Which of the crystals that contain platinum has the maximum atomic spin moment we want

The question is which of 12 crystals that contain platinum reaches a maximum atomic spin moment of 3.769 μB, give or take 0.100 μB. Each candidate gets its own PBE calculation in VASP 6.6.1. The atomic positions and cells were relaxed with PBEsol first. Earlier calculations give us the density of states near the Fermi level for each candidate, listed here:

| candidate | DOS within 0.2 eV of the Fermi level (states/eV per atom) |
|---|---|
| NiPt2 (CdI2 type) | 1.452 |
| Fe3CoPt2 (P3m1) | 1.159 |
| Cu2PtRh (P4/mmm) | 1.255 |
| CoPtB (Fmmm) | 0.980 |
| Ni2Pt (Immm) | 1.464 |
| MnPtAs (half-Heusler) | 0.267 |
| Fe4Co3Pt (P4/mmm) | 0.716 |
| Fe2Ni3Pt3 (Pmm2) | 0.834 |
| Fe2Co3Pt3 (P-4m2) | 0.821 |
| MnFe3Pd2Pt2 (Pmmm) | 1.082 |
| CoPt (P4/mmm) | 1.081 |
| NiPt (R-3m) | 1.403 |

Looking at earlier results for crystals that contain platinum, we see that a higher density of states near the Fermi level usually comes with a smaller maximum atomic spin moment. That tells us where to look.

Our first calculation is for CoPtB, and it gives 1.106 μB.

Too low. Next is MnPtAs, whose density of states near the Fermi level is lower at 0.267 states/eV per atom, and it gives 3.749 μB.

So this is the crystal we were looking for.